Screening films with (11-20) faces by ionisation energy

Among 13 films with (11-20) faces, we want the one that reaches an ionisation energy of 6.0 eV, within 0.1 eV. We compute the ionisation energy with PBE in GPAW 26.7.0, one crystal after another. The structures we start from come out of an earlier relaxation with PBEsol, not with the method used here. Earlier calculations already give the band gap of each candidate, so we list them here.

| candidate | crystal structure | film | band gap (eV) |
|---|---|---|---|
| CdHg2Se3(11-20) | P3m1 | 8.7 Å | 0.83 |
| AlGa2As2P(11-20) | P3m1 | 4.0 Å | 1.78 |
| HgS(11-20) | wurtzite | 8.3 Å | 1.01 |
| Ga2SbP(11-20) | P3m1 | 4.1 Å | 1.56 |
| Al3SbAs2(11-20) | P3m1 | 10.3 Å | 0.55 |
| ZnHgSeS(11-20) | P3m1 | 4.0 Å | 2.31 |
| Ga2AsP(11-20) | R3m | 5.9 Å | 0.28 |
| Cd2TeSe(11-20) | P3m1 | 8.9 Å | 1.56 |
| In2TeC(11-20) | R3m | 7.9 Å | 0.70 |
| RbTiPBr2(11-20) | P-6m2 | 6.3 Å | 1.38 |
| RbKCl2(11-20) | R-3m | 11.3 Å | 4.11 |
| GeSe(11-20) | R3m | 11.7 Å | 0.68 |
| MgZnSe2(11-20) | P3m1 | 8.2 Å | 2.46 |

Among films with (11-20) faces, a larger band gap mostly goes with a higher ionisation energy, judging by earlier results. That guides our choice here.

Our first calculation, for Cd2TeSe(11-20), gives an ionisation energy of 5.6 eV. Too low. We move to a larger band gap and take MgZnSe2(11-20), whose band gap is 2.46 eV. It gives 6.0 eV. That is the one we want, so we stop the search after two runs.